**Identifying a crystal of suitable surface energy among films with (11-20) faces**

Among 14 films with (11-20) faces, the aim is to find one whose surface energy equals 1.26 J/m² to within 0.07 J/m². Candidates are calculated one after another with PBEsol in Quantum ESPRESSO 7.5.

The table below lists the mean nearest-neighbour distance of every candidate, taken from earlier calculations.

```
candidate         crystal structure   film  mean nearest-neighbour distance (Å)
ScTaN2(11-20)              P6_3/mmc  4.6 Å                                 2.02
ZnSiN2(11-20)                  P3m1  6.1 Å                                 1.75
SrCa3O4(11-20)                 R-3m  6.9 Å                                 2.24
Al2PN(11-20)                   R-3m  7.8 Å                                 2.09
W2MoN3(11-20)                 P-6m2  4.3 Å                                 2.08
AgAu(11-20)                 WC type  5.7 Å                                 2.74
SrMoSnO6(11-20)                P312  5.3 Å                                 1.92
SrAl2InSb(11-20)               P3m1  9.0 Å                                 2.87
GaIn3P4(11-20)                  R3m  6.1 Å                                 2.46
MgSnO3(11-20)                   R-3  5.3 Å                                 2.00
TiSiC2(11-20)                P6_3mc  8.1 Å                                 1.88
GaInP2(11-20)                  P3m1  6.0 Å                                 2.38
CrTe(11-20)               NiAs type  4.0 Å                                 2.71
CoNiPt(11-20)                  P3m1  6.5 Å                                 2.40
```

For films with (11-20) faces, earlier results indicate that the mean nearest-neighbour distance and the surface energy mostly move in opposite directions: a larger mean nearest-neighbour distance tends to accompany a smaller value of surface energy. The choice of candidates follows this.

The search starts with Al2PN(11-20), whose surface energy comes out as 0.93 J/m². Too low a value calls for a smaller mean nearest-neighbour distance, so SrMoSnO6(11-20) (1.92 Å) follows. It gives 0.74 J/m². The calculation for SrMoSnO6(11-20) did not bring the result closer to the target, which shows that factors other than the mean nearest-neighbour distance play a part. The search goes on. Because the result is too low, ZnSiN2(11-20) is calculated next. Its mean nearest-neighbour distance of 1.75 Å is smaller, and it yields 1.22 J/m². This crystal fulfils the condition, which concludes the search.